Among 12 crystals of space group I4/mmm that contain oxygen, I'm looking for one whose mean nearest-neighbour distance comes to 2.3593 Å, within 0.0200 Å. Method: SevenNet-0 in SevenNet 0.13.0, one candidate per run. Here is the known mean atomic mass for every candidate:

| candidate | mean atomic mass (u) |
|---|---|
| Ca4Bi2O | 85 |
| SrCaCo2O4 | 39 |
| Bi2SeO2 | 106 |
| La2MgO4 | 52 |
| Ba3Zr2O7 | 59 |
| Sr2VO4 | 41 |
| RbAgO | 70 |
| Sb2SeO2 | 71 |
| Ga2SeO2 | 50 |
| Ba4Zr2SnPbO12 | 62 |
| Sr4Sb2O | 87 |
| NaCuO | 34 |

Among crystals of space group I4/mmm that contain oxygen, a higher mean atomic mass has mostly gone with a larger mean nearest-neighbour distance in earlier results, so the search uses that as a guide. The first run is for Ca4Bi2O: 2.7285 Å. Too high. Going to a lower mean atomic mass, I picked La2MgO4 (52 u), which gives 2.1430 Å. The last two results, joined by a straight line, point to a mean atomic mass of about 64 u. Among the candidates left, Ba4Zr2SnPbO12 is nearest, with 62 u, and gives 2.2906 Å. A straight line through the last two results puts the target at a mean atomic mass of about 67 u. Among the remaining candidates, RbAgO comes nearest, at 70 u. It gives 2.3519 Å. That is the one. Finished after four runs.